To find the share of Sb replaced by As that brings the bulk modulus of Ga2SbP (P-4m2) to 63.9 GPa (within 0.5 GPa), I ran a series of PET-OMAD-S calculations with UPET. You can't pick an arbitrary value here. Runs are possible only at 0, 33.3, 66.7 and 100 %.

At 0 % the result is 61.0 GPa. Since the opening run sat at an extreme of the available settings and fell short, there is only one direction left to go. The next choice is therefore 33.3 %, which gives 64.2 GPa. The result is within the tolerance around the target, which ends the search after two runs. Interpolated between the runs, the setting for exactly 63.9 GPa is about 30.2 %.